Finding the share of Si replaced by Ge at which SnSiO4 (P2) reaches a set band gap

Calculations with PBE in CP2K determine at which share of Si replaced by Ge the band gap of SnSiO4 (P2) reaches 2.391 eV, to within 0.020 eV. No setting other than 0, 33.3, 66.7 and 100 % can be run.

At 66.7 %, the first run yields 2.283 eV. The value lies below the target. With one point the direction is unknown, so a second run follows at 0 %, giving 2.584 eV.

A straight line through the last two runs reaches the target at about 43 %. The nearest available setting, 33.3 %, gives 2.378 eV. That result meets the target of 2.391 eV within the tolerance. The search stops after three runs.